The goal is an onset of strong absorption of 2.481 eV, within 0.080 eV. We test 13 crystals that contain copper one by one, using r2SCAN in VASP 6.6.1. Earlier calculations provide the following values of minimum direct gap.

```
candidate    structure  minimum direct gap (eV)
CuSiSbS            R3m                      1.2
AlCuS2           I-42d                      2.3
AlCuS2        P6_3/mmc                      2.0
CuTeCN          P6_3mc                      1.6
AlCuSe2       P6_3/mmc                      1.5
AlCuO2        P6_3/mmc                      2.9
ZnCuAgSiSe4        I-4                      0.7
CuSiAsS            R3m                      0.6
CuCNO           P6_3mc                      1.7
VCuO3              R-3                      0.8
YCuS2            P-4m2                      1.9
CdCu2SiTe4        Ama2                      0.5
CuSiPS             R3m                      1.2
```

In earlier results for crystals that contain copper, a higher onset of strong absorption mostly comes with a larger minimum direct gap. Candidates are chosen with this in mind.

A first calculation, for CuSiAsS, gives 1.965 eV. Since the value is too low, we try CuSiSbS. Its minimum direct gap of 1.2 eV is larger. The result is 1.805 eV. For CuSiSbS, the value went the wrong way. The minimum direct gap alone does not decide the result. We continue. Since the value is too low, we try YCuS2. Its minimum direct gap of 1.9 eV is larger. The result is 2.505 eV. This crystal is the one sought, and the search stops.